**Locating a required maximum zone-centre phonon frequency without LO shift among crystals that contain potassium**

Calculations with PET-OMat-S in UPET 0.3.1 are used to find which of 13 crystals that contain potassium has a maximum zone-centre phonon frequency without LO shift of 511.4 cm⁻¹ to within 20.0 cm⁻¹, treating one candidate at a time. The bulk modulus of each candidate is known from earlier calculations and is listed below.

```
candidate                 bulk modulus (GPa)
RbKHo2S4 (C2/m)                        43.53
K6ZnTe4 (P6_3mc)                       15.29
RbKCu2F6 (Fm-3m)                       70.93
K5Sr2Bi3 (I4/mmm)                      13.99
KNbCuN2 (P-4m2)                        54.67
KGdIr2S6 (P4/mmm)                      96.89
K2Hg3Ge2Te8 (C2)                       11.79
KNdMgHg (F-43m)                        25.72
KHf2BiO6 (Amm2)                       136.16
RbKLu2S4 (C2/m)                        44.66
KBa2PCl2 (P-6m2)                       22.22
KGeI3 (cubic perovskite)               21.31
RbKLa2Te4 (C2/m)                       23.96
```

In earlier results for crystals that contain potassium, the maximum zone-centre phonon frequencies without LO shift and bulk moduli mostly rise together: a higher bulk modulus goes with a higher maximum zone-centre phonon frequency without LO shift. The search draws on this.

1. For KBa2PCl2, the first candidate, the result is 308.4 cm⁻¹.
2. To bring the result up, a candidate with a higher bulk modulus is needed. The next calculation is for KNbCuN2, with a bulk modulus of 54.67 GPa, and gives 437.1 cm⁻¹.
3. On a linear estimate from the last two results, the target corresponds to a bulk modulus of about 73.40 GPa. The nearest remaining candidate is RbKCu2F6, with 70.93 GPa. It gives 367.2 cm⁻¹.
4. The result for RbKCu2F6 moved away from the target, contrary to the rule of thumb, which shows that the bulk modulus is not the only factor. The search continues. Because the result lies below the target, the choice falls on a crystal with a higher bulk modulus, namely KGdIr2S6 (96.89 GPa). The calculated value is 509.2 cm⁻¹.

This crystal is therefore the one sought, and the search ends here.